Identification of a crystal with a given volume per atom among crystals that contain arsenic

This section searches 12 crystals that contain arsenic for a volume per atom of 21.48 Å³ within 0.60 Å³, calculating one candidate at a time with MACE-MPA-0 in MACE.

The table below gives the known mean atomic mass of every candidate.

```
candidate           mean atomic mass (u)
Ga6AsP2N3 (P3m1)                      50
Na2CdFeAs2 (P-4m2)                    61
Al4SbAs2P (R3m)                       51
AlBAsN (Pmc2_1)                       32
Ga2In4AsP5 (Cm)                       69
In5Sb2AsP2 (R3m)                      95
Al4In4SbAs7 (Pm)                      76
Al2AsN (P3m1)                         36
InAsO3 (R3m)                          48
Pb4As (I4/mmm)                       181
Al2GaAsP2 (Cm)                        43
TbInAs (P-6m2)                       116
```

In earlier results for crystals that contain arsenic, the mean atomic mass and the volume per atom mostly rise together, a higher mean atomic mass corresponding to a larger volume per atom. This trend directs the search. In5Sb2AsP2 is calculated first and gives 30.89 Å³. Being above the target, the result points to a crystal with a lower mean atomic mass. For AlBAsN, with 32 u, the calculation gives 13.11 Å³. By a linear estimate, the target corresponds to a mean atomic mass of about 62 u. The candidate nearest to this, Na2CdFeAs2 at 61 u, yields 21.41 Å³. The crystal thus meets the target of 21.48 Å³, and no further candidate is examined.